Which biaxial strain in the (0001) plane brings VGe2Sb (R3m) to the wanted volume per atom

At which biaxial strain in the (0001) plane does VGe2Sb (R3m) reach a volume per atom of 19.5 Å³, within 0.1 Å³? I worked this out with PBEsol calculations in GPAW. For the setting itself, the options are limited to 0, +1.2, +2.4 and +3.6 %.

I started at 0 %, which gave 19.2 Å³. With the current value too low, and given that stretching a crystal usually gives it more volume, the sensible next step was +2.4 %. It produced 19.8 Å³.

Going by a straight line through the last two points, about +1.2 % should hit the target. The nearest setting, +1.2 %, gave 19.5 Å³. This lands close enough to the target of 19.5 Å³, and the search ended after three runs.

I have put every run mentioned above into the table below, listed in the order they were carried out.

| strain (%) | volume per atom (Å³) |
|---|---|
| 0 | 19.2 |
| 2.4 | 19.8 |
| 1.2 | 19.5 |